### Selection among films that contain sodium by ionisation energy

Which of 11 films that contain sodium has an ionisation energy of 7.3 eV, within 0.1 eV, is determined by calculating the ionisation energy of one candidate at a time with HSEsol in VASP 6.6.1. Before these calculations, all structures were relaxed with PBEsol. Values of band gap for the candidates, as obtained in earlier calculations, are collected below.

| candidate | crystal structure | film | band gap (eV) |
|---|---|---|---|
| NaBeAs(11-20) | P6_3/mmc | 3.8 Å | 2.29 |
| NaAgH2F4(010) | C2/m | 7.0 Å | 4.72 |
| NaCl(110) | rock salt | 4.0 Å | 5.78 |
| NaLiH4N2(010) | Fdd2 | 8.4 Å | 3.58 |
| NaI(110) | rock salt | 6.8 Å | 3.93 |
| Na2HCl(11-20) | – | 7 Å, Cl at the surface | 4.24 |
| Na4H2ClF(11-20) | – | 7 Å, F at the surface | 3.68 |
| KNaI2(11-20) | R-3m | 4.7 Å | 4.61 |
| Na2Ag5Br7(110) | – | 14 Å, Na at the surface | 2.50 |
| NaLi9O5(311) | – | 14 Å, Na at the surface | 2.47 |
| Na4H2ICl(11-20) | – | 7 Å, I at the surface | 4.27 |

For films that contain sodium, earlier results indicate that the ionisation energy is mostly higher where the band gap is larger. This trend is used to select the next candidate.

The first calculation, for Na4H2ClF(11-20), gives 4.7 eV. The result is too low. The next candidate therefore has a larger band gap: NaCl(110), at 5.78 eV, which gives 7.5 eV. With the value too high, the next choice is NaAgH2F4(010), whose band gap of 4.72 eV is smaller. The calculation gives 7.3 eV. This meets the target within the tolerance, and the crystal sought is thus identified.